Exercise: at which biaxial strain in the (100) plane does the volume per atom of GeO2 (rutile) reach 9.78 Å³, within 0.02 Å³? We answer this with calculations using optB86b-vdW in VASP. Calculations are available only at 0, +1.5, +3 and +4.5 %.

Start with 0 %. The calculation returns 9.53 Å³.

We have a value that is too low. It is known that stretching a crystal usually gives it more volume. This points to +1.5 % as the next setting. That run gives 9.66 Å³.

A linear estimate from the last two runs gives about +2.9 %. The nearest available setting is +3 %. There we get 9.79 Å³.

The result lies within the tolerance. We are done after three runs.